## Screening crystals that contain silicon for a target band gap

This search goes through 11 crystals that contain silicon to find one with a band gap of 3.1 eV within 0.1 eV. The calculations use PBE in GPAW, one crystal at a time. Before these calculations, all structures were relaxed with PBEsol. To guide the choice, the table below gives the known mean atomic mass of every candidate.

```
candidate   structure  mean atomic mass (u)
HfSi2N4           R3m                 41.53
Li2TiSiO5      P4/nmm                 18.87
TiSi3O8           P-4                 21.68
Pt5Si3Ge2        C2/m                120.49
SiSn4C3          P3m1                 67.37
Si5Ge            Imm2                 35.51
NiSi             Pmmn                 43.39
ZnSiN2            R3m                 30.37
BaHfIr6Si4     P6/mmm                131.79
SiGeO4        P-42_1m                 27.45
Si2SnC3          Imm2                 35.15
```

The choice of candidates is guided by earlier results for crystals that contain silicon, in which a higher mean atomic mass mostly came with a smaller band gap. A first calculation, for BaHfIr6Si4, yields 0.0 eV. That is below the target, so we choose SiSn4C3, whose mean atomic mass of 67.37 u is lower. It gives 0.0 eV. The result lies below the target. We therefore move to a lower mean atomic mass and calculate TiSi3O8 (21.68 u), which yields 4.5 eV. A straight line through the last two results places the target at a mean atomic mass of about 35.89 u. The closest remaining candidate is Si5Ge (35.51 u), which gives 0.6 eV. From a linear estimate through the last two results, the target lies near a mean atomic mass of 26.64 u. The closest remaining candidate is SiGeO4, at 27.45 u, which gives 2.8 eV. The search was stopped after five runs. Its rule, together with the values obtained, points to a mean atomic mass somewhere between 21.68 u and 27.45 u, and no untried candidate lies there. The closest result was the one for SiGeO4, which gave 2.8 eV.